**Finding the pressure that gives AlSb (zinc blende) its desired elastic constant C12**

The aim here is to find the pressure at which AlSb (zinc blende) attains an elastic constant C12 of 57.5 GPa, to within 2.0 GPa. The answer comes from calculations with PBEsol, run in Quantum ESPRESSO 7.5. Calculations are available only at the following settings: 0, 2, 4 and 8 GPa.

A first calculation at 2 GPa yields 49.0 GPa. The result is too low. To learn which way the value moves, a second calculation is made at 8 GPa, which returns 74.3 GPa.

A linear estimate from the two most recent results points to roughly 4.0 GPa. The closest setting that can be used is 4 GPa, and it yields 57.6 GPa. The result falls within the tolerance, which concludes the search.